### Search over share of Pd replaced by Rh for a target mean nearest-neighbour distance in Pd (fcc)

For Pd (fcc) we set out to find the share of Pd replaced by Rh at which its mean nearest-neighbour distance reaches 2.6961 Å, within 0.0020 Å, by calculation with PBEsol in VASP 6.6.1. Only the settings 0, 25, 50, 75 and 100 % were available for runs, and no values between them have been computed.

Our starting point was 100 %, where the calculation gave 2.6723 Å. Since the first result was too low and had come from a setting at the edge of the range, every remaining candidate lay on a single side of it. The search moved to 75 %, and this run gave 2.6894 Å. The value moved toward the target but did not reach it, so we pushed on to 50 % and obtained 2.7015 Å. With the neighbouring settings 50 % and 75 % bracketing the target of 2.6961 Å but neither result within the tolerance, the search concluded without success. Of the two, 50 % came nearest, at 2.7015 Å. Linear interpolation between them gives an estimate of about 61 %.